Target: strain normal to the plane of Li2S (antifluorite) equal to -0.73 % within 0.09 %, varying biaxial strain in the (001) plane. Method PBEsol, code VASP. There are no runs outside -2, -1, +1 and +2 %, so intermediate settings cannot be checked.

At +1 % the result is -0.47 %.

The last value is too high, and a crystal that is stretched in a plane usually gets thinner across it. The next setting is therefore +2 %, with a result of -0.92 %. Neither +1 % nor +2 % gets within the tolerance, although the two are neighbours and their results enclose -0.73 %. Closest: +2 % (-0.92 %). If the value varied linearly between them, the target would be reached at about +1.6 %.